# Biaxial strain in the (001) plane as a handle on the band gap of GeO2 (P4_2/mnm)

In this exercise, the biaxial strain in the (001) plane is varied until the band gap of GeO2 (P4_2/mnm) lies within 0.010 eV of 0.901 eV. The band gap is calculated with PBE in VASP. You may choose from -1.6, -0.8, 0, +0.8 and +1.6 %, and no other settings are possible.

At −0.8 %, the first run gives 1.062 eV. The value is too high. One run alone does not tell the direction, so we try −1.6 % next and get 1.139 eV.

From a linear estimate based on the last two runs, the target lies near +0.87 %. The closest setting we can use is +0.8 %, giving 0.943 eV. Next, a linear estimate from the last two runs gives about +1.31 %, so the run is made at +1.6 %. It gives 0.900 eV. The target of 0.901 eV is now met within the tolerance, and the search is complete.